Choice of a crystal with a prescribed formation energy from crystals that contain tantalum

Which of 10 crystals that contain tantalum comes to a formation energy of -1.585 eV/atom, within 0.050 eV/atom? Calculations with PBEsol in VASP, made one candidate at a time, answer this.

For all candidates the mean atomic mass is known beforehand, as shown here.

| candidate | mean atomic mass (u) |
|---|---|
| Hf4TaNb2C7 (Cm) | 83 |
| Ta4Cr3WN8 (P-6m2) | 73 |
| Ta3NbSi4 (Pmm2) | 94 |
| TiTaNb2Co4 (Amm2) | 81 |
| KTaO3 (R-3) | 54 |
| TaNbP2 (Pm) | 84 |
| TaNb3VN5 (R3m) | 58 |
| TaWSi4 (Cmmm) | 80 |
| Ta2NbWP4 (P3m1) | 95 |
| TaNbC2 (P2/m) | 74 |

Earlier results for crystals that contain tantalum show that those with a higher mean atomic mass mostly have a higher formation energy, and I used this to guide the choice. I began with TaNbP2, which gave -0.447 eV/atom. The value was too high. TaNb3VN5 has a lower mean atomic mass (58 u) and gave -1.166 eV/atom. This is too high, so I turned to a crystal with a lower mean atomic mass: KTaO3, whose mean atomic mass is 54 u. It gave -2.716 eV/atom. The search produced no crystal with the desired property. The closest value, -1.166 eV/atom, was obtained for TaNb3VN5. According to the computed results and the selection rule, a suitable crystal should have a mean atomic mass between 54 u and 58 u, but none of the candidates still untried has a mean atomic mass in that range.